The goal is a strain normal to the plane of 0.61 % for ZrTi3V2N6 (Pmm2), within 0.10 %. We vary the biaxial strain in the (001) plane and calculate with PET-MAD-S 1.6 in UPET. Calculations are available only at -1.6, -0.8, +0.8 and +1.6 %.

A first run at +1.6 % yields -1.14 %. The value so far is too low. Since a crystal that is stretched in a plane usually gets thinner across it, the next run uses +0.8 %. It gives -0.58 %. A straight line through the last two runs reaches the target at about -0.90 %. The nearest available setting is -0.8 %. It gives 0.61 %. The result lies within the tolerance. The search ends after three runs.